The question is which of 14 crystals that contain oxygen reaches a mean nearest-neighbour distance of 2.1209 Å, to within 0.0100 Å. Each candidate is calculated in turn using SevenNet-0 in SevenNet 0.13.0.

The following table gives the known mean atomic mass of each candidate.

```
candidate	structure	mean atomic mass (u)
TaAsO4	P-4m2	53.31
BaSr2Ru3O9	P4/mmm	50.65
ZrHfO4	P2_1	55.62
MgCo3O4	Cm	33.14
RbLiTa2O6	Pmm2	55.03
Sr3CdO4	Pm-3m	54.91
Sr2ZrRuO6	P4/mcc	46.35
LaLu2YO6	P-3m1	67.38
CaLi2SiO4	I-42m	18.25
Ge6O	P-31c	64.54
Sr3VMnO8	R3m	38.21
Li8HfO6	R-3	22.00
TiGeO4	Pnc2	30.75
ScPb2BiO6	Imm2	76.43
```

Among crystals that contain oxygen, a higher mean atomic mass has mostly come with a larger mean nearest-neighbour distance in earlier results. The search used this to decide which candidate to try.

For the first candidate, Ge6O, the result is 2.2546 Å.

Because this is too high, we move to a lower mean atomic mass and calculate BaSr2Ru3O9, whose mean atomic mass is 50.65 u. This gives 2.1580 Å.

A linear estimate from the last two results points to a mean atomic mass of about 45.32 u. The closest remaining candidate is Sr2ZrRuO6, with 46.35 u, which gives 2.1558 Å.

Too high, so a crystal with a lower mean atomic mass is tried: Sr3VMnO8, at 38.21 u, which gives 1.8982 Å.

We stopped after four runs because no untried candidate has a mean atomic mass between 38.21 u and 46.35 u. According to the results and the search rule, this is the range where the wanted crystal should lie. Among the computed crystals, Sr2ZrRuO6 was closest, at 2.1558 Å.